# Finding a target Young's modulus in crystals that contain sodium

Among 11 crystals that contain sodium, we look for a Young's modulus of 50 GPa within 8 GPa. Candidates are run one after another, with SevenNet-l3i5 in SevenNet. Earlier calculations give the volume per atom of each candidate. They are listed below.

| candidate | volume per atom (Å³) |
|---|---|
| Na2OsSe4 (P-62m) | 22.806 |
| Na2SiO3 (Cmc2_1) | 13.296 |
| NaCuO2 (C2/m) | 12.079 |
| Na4LiF5 (R-3m) | 12.045 |
| BaNaVF6 (P312) | 17.273 |
| NaNb2AgO6 (R3) | 12.729 |
| NaLaTiO4 (I4mm) | 13.154 |
| NaYGe2O6 (P4/mmm) | 10.756 |
| Na4MnTe2Cl2 (I4/mmm) | 26.685 |
| NaLaTi2O6 (P4/mmm) | 11.958 |
| Na2TaNbO6 (P4/m) | 12.379 |

We use a trend from earlier results for crystals that contain sodium: where the volume per atom is larger, the Young's modulus is mostly lower.

We calculate Na2OsSe4 first and get 25 GPa.

That falls short. A smaller volume per atom should help, so we take BaNaVF6 with 17.273 Å³. It yields 45 GPa.

This crystal is the one we were looking for.